The task is to find, among 10 films with (11-20) faces, a crystal with an ionisation energy of 6.975 eV, to within 0.080 eV. Each candidate is calculated separately with PBE in VASP.

Known values of the band gap from earlier calculations are given for all candidates in the table below.

| candidate | crystal structure | film | band gap (eV) |
|---|---|---|---|
| SiPbC2(11-20) | P6_3mc | 3.4 Å | 0.5 |
| RbLaCl4(11-20) | R-3m | 5.1 Å | 4.4 |
| SrCd2Sb2(11-20) | P-3m1 | 9.6 Å | 0.6 |
| AlBiO3(11-20) | R3c | 8.1 Å | 2.9 |
| Ba2ScTaS6(11-20) | R-3 | 10.6 Å | 0.9 |
| In5As2P3(11-20) | R3m | 6.4 Å | 0.7 |
| Zn5SeS4(11-20) | R3m | 7.8 Å | 2.3 |
| Sr2H3I(11-20) | P-3m1 | 8.5 Å | 2.6 |
| LuY2Ni3Sb3(11-20) | P3m1 | 4.5 Å | 0.3 |
| CdHgSeS(11-20) | – | 9 Å, S at the surface | 1.2 |

For films with (11-20) faces, earlier results link a larger band gap to a higher ionisation energy in most cases. The choice of candidates follows this rule. Starting with Ba2ScTaS6(11-20), we get 5.820 eV. This is too low, so the next candidate has a larger band gap: Zn5SeS4(11-20), with 2.3 eV. It gives 5.994 eV. The value is too low. RbLaCl4(11-20), with a larger band gap of 4.4 eV, comes next and gives 7.011 eV. This crystal is the one that was looked for, and the search ends.